For Pt (fcc), the goal is a volume per atom of 15.45 Å³ within 0.02 Å³, and r2SCAN calculations in the unnamed code are used to find the uniaxial strain along z that achieves it. Only the settings 0, +0.5, +1, +1.5, +2, +2.5 and +3 % were available for the calculations, and any answer must be drawn from them.

At 0 %, the initial run gives 15.31 Å³. The value so far was too low. Because stretching a crystal usually gives it more volume, the next run used +0.5 %, which gave 15.39 Å³. Following a linear estimate of about +0.87 % from the last two runs, we take the closest available setting, +1 %, which gives 15.46 Å³. That is close enough to the target of 15.45 Å³, and the search is complete after three runs.